### Which of the crystals that contain iridium has the wanted Debye temperature

This entry searches 16 crystals that contain iridium for a Debye temperature of 346 K, within 5 K. Each candidate is calculated in turn with PBE in VASP 6.6.1. Earlier calculations give the volume per atom of each candidate. They are listed below.

| candidate | structure | volume per atom (Å³) |
|---|---|---|
| AlCo2Ir | P4/mmm | 12.3 |
| Ni2CuIr | Pmmm | 12.2 |
| CuIr | P4/nmm | 13.4 |
| HfIr3 | Cu3Au type | 15.6 |
| IrMoSi | half-Heusler | 16.7 |
| TiAlIr2 | P4/mmm | 14.5 |
| BaIrO3 | cubic perovskite | 13.6 |
| Co2Ir | CdI2 type | 12.4 |
| IrRu3O8 | Cmmm | 10.7 |
| Pt3IrSi4 | Pm | 15.1 |
| NiIr | P4/mmm | 12.8 |
| TiAlIr | P3m1 | 15.4 |
| Pd3Ir | Cu3Au type | 15.0 |
| CuIr | WC type | 13.6 |
| ZrIr3 | Cu3Au type | 15.7 |
| CaIr2 | cubic Laves | 18.2 |

For crystals that contain iridium, the Debye temperature mostly falls as the volume per atom rises. Earlier results show this. The choice of the next candidate follows it.

First candidate: CuIr (P4/nmm), with a Debye temperature of 355 K.

Too high. BaIrO3 is chosen next for its larger volume per atom of 13.6 Å³. The result is 348 K.

The search ends with this crystal, after two runs. Its result is within the tolerance.